At what share of Zr replaced by Nb does the lattice parameter a of Zr2SiGe (P2_1/m) reach 5.3344 Å, to within 0.0030 Å? Calculations with SevenNet-0 in SevenNet 0.13.0 answer the question. Only certain settings are open to the calculations here, namely 0, 6.25, 12.5 and 25 %.

At 6.25 %, the starting point, the result is 5.3488 Å. This is above the target, but one run alone cannot say in which direction to move. A second run at 0 % gives 5.3662 Å.

The linear estimate from the two latest runs is about 11.4 %. Running at 12.5 %, the nearest possible setting, gives 5.3335 Å. That lies within the tolerance, and no further runs are needed.